The aim was to find the pressure at which the lattice parameter a of ZnTe (wurtzite) reached 4.28 Å, within 0.01 Å. This was determined by calculations with PET-OMAD-S in UPET. At no setting other than 0, 1.5, 3 and 6 GPa was a run possible.

Starting at 6 GPa, the calculation returned 4.14 Å.

It was known that pressure usually shortens the lattice parameters. As the value was too low, 3 GPa was chosen next, and it gave 4.20 Å.

From the last two runs, a linear estimate placed the target at roughly −1.0 GPa. The nearest setting available was 0 GPa, which gave 4.28 Å.

The result lay within the tolerance around the target of 4.28 Å, so no further run was made.